### Matching a desired minimum direct gap across sheets that contain selenium

Calculations with VASP 6.6.1 at the HSE06+D3 level are applied to 15 sheets that contain selenium, one at a time, to find a crystal whose minimum direct gap is 2.30 eV within 0.08 eV. The mean nearest-neighbour distance of each candidate is known from earlier calculations and is listed in the following table.

```
candidate	form	mean nearest-neighbour distance (Å)
Hf2TiSe4S2	2 layers	2.546
HfSe2	2 layers	2.662
SbSe2	4 layers	2.498
AlIn2Se3	single layer	2.492
Al2Se5	4 layers	2.404
Sb2Te2Se	2 layers	2.903
AsSe2	2 layers	2.363
MgPSe3	single layer	2.296
Mg2Al2Se5	2 layers	2.451
ZrSn3Se8	single layer	2.688
Mo4Se7S	2 layers	2.464
Ga2Se5	2 layers	2.416
BiSe2	single layer	2.564
In2TeSe	2 layers	2.739
Mo2SeS3	3 layers	2.401
```

For sheets that contain selenium, earlier results show that the mean nearest-neighbour distance and the minimum direct gap mostly move in opposite directions, with a larger mean nearest-neighbour distance usually coinciding with a smaller minimum direct gap, and the search made use of this.

1. Calculated first, ZrSn3Se8 has a minimum direct gap of 1.41 eV.
2. As the result falls short of the target, the search turns to a crystal with a smaller mean nearest-neighbour distance, namely Mo4Se7S (2.464 Å), and obtains 1.96 eV.
3. A straight line through the last two points indicates a mean nearest-neighbour distance of about 2.326 Å, and MgPSe3, whose mean nearest-neighbour distance of 2.296 Å is the nearest among the rest, returns 3.09 eV.
4. On a linear estimate from the two latest results, the target corresponds to a mean nearest-neighbour distance of roughly 2.413 Å, so Ga2Se5 (2.416 Å), the closest of those left, is calculated next and yields 2.46 eV.
5. A straight line through the last two results puts the target at a mean nearest-neighbour distance of about 2.446 Å. Of the remaining candidates, Mg2Al2Se5 comes nearest with 2.451 Å, and it gives 2.25 eV.

This crystal is therefore the one that was sought, and the search ended there.